This search concerns ZnGeN2 (Pna2_1): which thickness of a film with (100) faces brings its minimum direct gap to 1.21 eV, within 0.01 eV? Each run is a calculation with PBE in SIESTA 5.4.2. The crystal structures had been relaxed beforehand with a different method, PBEsol. The available settings are limited to 5.4, 8.2, 10.9 and 13.6 Å, and no runs can be made at other values.

The first run, at 10.9 Å, gives 1.23 eV. The value is too high, but a single run does not indicate the direction. A second run at 5.4 Å gives 1.81 eV.

The direction was wrong, and so the next run is made at 13.6 Å. It yields 1.21 eV. This value meets the tolerance, and no further runs are needed.